Our task is to find the pressure that brings the shortest interatomic distance of ZnS (zinc blende) to 2.312 Å, within 0.004 Å. Each trial is a calculation with LDA, run in the unnamed plane-wave code. The available settings are limited to -2, -1, 0, 0.9, 2.1, 4.5, 9, 15, 22.5 and 30 GPa. Other settings cannot be computed.

At 0 GPa, the starting point, the value comes out as 2.294 Å. Here the result is too low. Since pressure usually brings the atoms closer together, we can tell where to look rather than guess. The next run uses −2 GPa, and it yields 2.312 Å. We are now within the tolerance, and the search is complete.